This memo describes a search among 11 crystals of space group Imm2 that contain nitrogen for a crystal whose band gap is 0.8 eV, within 0.1 eV. Each candidate is calculated in turn with PBEsol in GPAW 26.7.0.

For each candidate, the mean nearest-neighbour distance has been calculated before. These values are collected in the table below.

| candidate | mean nearest-neighbour distance (Å) |
|---|---|
| Nb2CN | 2.21 |
| YScInN3 | 2.28 |
| Al2B3N5 | 1.64 |
| Ti3MoN2 | 2.01 |
| Na3PN2O6 | 1.61 |
| YScBN3 | 1.92 |
| NaNO2 | 1.56 |
| HfTaCrN3 | 2.12 |
| ScAlInN3 | 2.13 |
| Hf2TiCN2 | 2.20 |
| TaMoN2 | 2.17 |

Among crystals of space group Imm2 that contain nitrogen, a larger mean nearest-neighbour distance has mostly gone together with a smaller band gap in earlier results, and the search uses this to choose the next candidate.

The search begins with Hf2TiCN2. Its band gap is 0.0 eV. This is too low, so the next candidate has a smaller mean nearest-neighbour distance: YScBN3, whose mean nearest-neighbour distance is 1.92 Å. It gives 0.8 eV. With 0.8 eV, YScBN3 meets the target of 0.8 eV. This took two runs.